At which biaxial strain in the (0001) plane does the volume per atom of Al2Cu (P-3m1) reach 13.498 Å³, within 0.040 Å³? We answer this with LDA calculations in CP2K. The setting must come from the list -2, -1, 0, +1 and +2 %, as these are the only values at which a run is possible.

We start the search at 0 %, which gives 13.872 Å³.

So far the value is too high. Given that stretching a crystal usually gives it more volume, the search turns to -1 %, where the calculation yields 13.675 Å³.

A straight line through the two latest runs meets the target near -1.9 %. The closest setting on offer is -2 %. It returns 13.488 Å³.

This lies within the tolerance, and the search ends after three runs.